The question is which of 13 crystals of space group I4/m has a Debye temperature of 280 K, within 10 K. We calculate the Debye temperature one candidate at a time with SevenNet-l3i5 in SevenNet 0.13.0. We already have the mean atomic mass for all candidates, as shown in the table.

<table>
<tr><th>candidate</th><th>mean atomic mass (u)</th></tr>
<tr><td>Ru4W</td><td>117.6</td></tr>
<tr><td>VW4N5</td><td>85.6</td></tr>
<tr><td>CoNi4</td><td>58.7</td></tr>
<tr><td>Hf5Se4</td><td>134.3</td></tr>
<tr><td>Nb5Se4</td><td>86.7</td></tr>
<tr><td>Mg4VO5</td><td>22.8</td></tr>
<tr><td>Zr5Se4</td><td>85.8</td></tr>
<tr><td>Pd4W</td><td>121.9</td></tr>
<tr><td>Hf4CrN5</td><td>83.6</td></tr>
<tr><td>Ba2HfPbO6</td><td>75.6</td></tr>
<tr><td>CoNi2Pt12</td><td>167.8</td></tr>
<tr><td>Nb4VN5</td><td>49.3</td></tr>
<tr><td>Co2NiPt12</td><td>167.8</td></tr>
</table>

Earlier work on crystals of space group I4/m gives a useful rule of thumb: higher mean atomic mass, mostly lower Debye temperature. That is what steers the next pick.

1. Starting with Mg4VO5, we get a Debye temperature of 724 K.
2. The result is above target, so a higher mean atomic mass is called for. CoNi2Pt12 has 167.8 u and comes out at 264 K.
3. The result is below target, so a lower mean atomic mass is called for. Hf5Se4 has 134.3 u and comes out at 221 K.
4. Hf5Se4 moved us further from the target, contrary to the rule of thumb. So mean atomic mass alone does not decide it, and we continue. We fell short, so the next pick has a lower mean atomic mass. That is Ru4W, with 117.6 u, giving 346 K.
5. Linear estimate from the last two results: a mean atomic mass of about 126.4 u. Among the candidates left, Pd4W is closest (121.9 u) and gives 275 K.

That matches the target of 280 K, and the search ends with this crystal.